## A target bulk modulus among crystals of three elements

Which of 14 crystals of three elements has a bulk modulus of 167.0 GPa, within 6.0 GPa? To find out, we calculate the bulk modulus with SevenNet-0+D3(BJ) in SevenNet, one candidate at a time. We begin with what earlier calculations tell us: the volume per atom of every candidate, shown in the table below.

| candidate | volume per atom (Å³) |
|---|---|
| Ga8As3P5 (Pm) | 21.10 |
| Hg4TeSe3 (P3m1) | 30.98 |
| GaInN2 (P3m1) | 13.58 |
| Bi4TeSe5 (Cm) | 29.35 |
| GaInS2 (P6_3mc) | 23.96 |
| Ge3CO8 (C2) | 12.35 |
| ZnSnO2 (I4mm) | 16.03 |
| MgPbO2 (P4mm) | 16.97 |
| ZrHfSe4 (P2/m) | 24.20 |
| KTaO3 (R-3) | 15.27 |
| Zr3HfO8 (C2/c) | 11.35 |
| YAlO3 (Imma) | 10.21 |
| Ga7InS8 (P3m1) | 21.93 |
| Si6GeC7 (R3m) | 10.52 |

Earlier results for crystals of three elements show that those with a larger volume per atom mostly have a lower bulk modulus. We used this to guide our choice of candidates.

We begin the search with Si6GeC7 and obtain a bulk modulus of 216.7 GPa. This is too high, so we next take a crystal with a larger volume per atom: ZnSnO2, whose volume per atom is 16.03 Å³. It gives 85.1 GPa. The last two results define a straight line, which meets the target at a volume per atom of about 12.60 Å³. Of the remaining candidates, Ge3CO8 with 12.35 Å³ is nearest to this, and it gives 34.0 GPa. With Ge3CO8, the value went the wrong way, contrary to what the rule of thumb suggests. Evidently the volume per atom alone does not decide the outcome. We carry on. We need to bring the value up, so the next crystal should have a smaller volume per atom. We pick Zr3HfO8 (11.35 Å³) and get 163.2 GPa. This crystal is therefore the one we set out to find, with 167.0 GPa as the target, and no further candidates needed checking.